# PtS (P4_2/mmc): setting the minimum direct gap by biaxial strain in the (001) plane

The question is which biaxial strain in the (001) plane brings the minimum direct gap of PtS (P4_2/mmc) to 1.071 eV, within 0.010 eV. Calculations with G0W0@PBE in VASP 6.6.1 answer it. The geometries are PBEsol-relaxed. The set of possible settings is limited to -3, -2, -1 and 0 %.

Run one is at 0 %. It gives 1.335 eV. The first setting lay at the edge of the range. The resulting value was too high. The search could only continue in one direction. It continued with −2 %. The value there is 1.160 eV. A straight line through the last two results points to roughly −3.0 %. The next run uses −3 %, the nearest setting. It yields 1.065 eV. This is within the tolerance. The search ends.

The table lists every run described above, in the order made.

| strain (%) | minimum direct gap (eV) |
|---|---|
| 0 | 1.335 |
| −2 | 1.160 |
| −3 | 1.065 |